# Crystals of space group P6_3/mmc that contain platinum with a prescribed volume per atom

Problem: which of 13 crystals of space group P6_3/mmc that contain platinum has a volume per atom of 13.4 Å³, within 0.2 Å³? The volume per atom is calculated with PBE in VASP 6.6.1, one candidate at a time. For each candidate, the mean atomic mass is already available:

```
candidate	mean atomic mass (u)
MnInPt	121.6
DyMn2In2Pt4	142.5
TiCrPt4	146.7
ZrHfNi3Pt3	128.9
CoCuPt	105.9
Pt2B	133.7
PdPtSi	109.9
Mn2Ni3Pt3	108.9
CaMnAl3Pt6	122.4
MnPtGe	107.5
CoPtSi	94.0
Cs2Pt	153.6
PdPt2	165.5
```

In earlier results for crystals of space group P6_3/mmc that contain platinum, the mean atomic mass and the volume per atom mostly rise together: a higher mean atomic mass, a larger volume per atom. This trend guides the search among the candidates.

The first candidate is DyMn2In2Pt4. Its volume per atom comes out at 19.2 Å³. Since the value exceeds the target, we move to a lower mean atomic mass and take CaMnAl3Pt6, whose mean atomic mass is 122.4 u. The result is 16.4 Å³. A line through the last two points meets the target at a mean atomic mass of about 100.9 u. CoCuPt, with 105.9 u, lies closest and yields 13.3 Å³. This is the crystal that was looked for. The search took three runs.